# Which of the crystals that contain selenium has the wanted density

This search goes through 13 crystals that contain selenium to find a density of 6.9 g/cm³, within 0.1 g/cm³. We calculate the density with PBE+D3(BJ) in GPAW for one crystal at a time.

Each candidate comes with a known mean atomic mass, as listed below:

```
candidate	structure	mean atomic mass (u)
ZnSe2	CdI2 type	74.44
HfSnTeSe3	Cm	110.29
W2MoSeS5	Cm	78.10
Hf2Sn3Se5S5	P3m1	84.55
ZrSe2	P6_3/mmc	83.06
GaInCu2Se4	I-4	78.44
NbMo3Te3Se2S3	Pm	84.81
WTeSe	P3m1	130.14
Bi2SbSe3	P3m1	129.44
Zr5Se8S2	P-3m1	76.80
GaIn3Se4	Cm	91.26
Hf3TiTe4Se4	P3m1	117.47
Sn4Te2Se3S3	P3m1	88.59
```

Earlier results for crystals that contain selenium guide the search. In these crystals, the density is mostly higher when the mean atomic mass is higher.

We begin with Hf2Sn3Se5S5 and obtain 5.9 g/cm³.

The result lies below the target. We therefore turn to HfSnTeSe3, whose mean atomic mass of 110.29 u is higher, and obtain 6.9 g/cm³.

This crystal is therefore the one the search looks for.